This protocol describes a search for the biaxial strain in the (0001) plane at which the minimum direct gap of TiSiC2 (R3m) equals 1.317 eV within 0.004 eV. All runs use PBEsol in VASP 6.6.1. Each run must use one of the settings -1.5, -0.75, 0, +0.75 and +1.5 %. Other settings are not available.

We start at +1.5 % and obtain 1.400 eV.
The first run used a setting at one end of the available range, and its result came out too high. Only settings on one side are left to try, so the next run uses +0.75 %. It gives 1.378 eV.
Drawing a straight line through the last two results, we expect the target near -1.33 %. The closest setting we can use is -1.5 %. It gives 1.316 eV.
This lies within the tolerance around the target of 1.317 eV, so the search ends after three runs.

Below, the runs described in this section are listed in the order in which they were done.

```
strain (%)  minimum direct gap (eV)
1.5                           1.400
0.75                          1.378
-1.5                          1.316
```